The question was at which share of Ca replaced by Mg the lattice parameter a of Ca3P2O8 (R-3m) reaches 5.294 Å, to within 0.002 Å. I've tried to answer it with PBE calculations in SIESTA 5.4.2. The set-up only allows runs at 0, 33.3, 66.7 and 100 %, so I can't check any intermediate values.

The first run, at 66.7 %, gave 5.254 Å.

That is below the target. To see which way the value moves, a second run was needed, and at 100 % it gave 5.245 Å.

That was the wrong direction. Going to the other side, at 0 %, gave 5.295 Å.

That falls within the tolerance, so no further runs were needed.

Interpolating between the runs, exactly 5.294 Å would be reached at about 1.6 %.